Finding the biaxial strain in the (010) plane that gives CoNiPt2Si4 (Pm) the wanted mean nearest-neighbour distance

Goal: find the biaxial strain in the (010) plane at which CoNiPt2Si4 (Pm) has a mean nearest-neighbour distance of 2.3186 Å, give or take 0.0006 Å. Method: rev-vdW-DF2 in CP2K 2026.2. The runs are limited to the following settings: -3, -2, -1 and 0 %.

At 0 % the result is 2.3296 Å. The value so far is too high. Since stretching a crystal usually moves its atoms apart, the next run goes to -1 %, which gives 2.3260 Å.

A linear estimate gives about -3.1 %. The closest available setting is -3 %, with 2.3185 Å. Close enough to the target of 2.3186 Å. Done after three runs.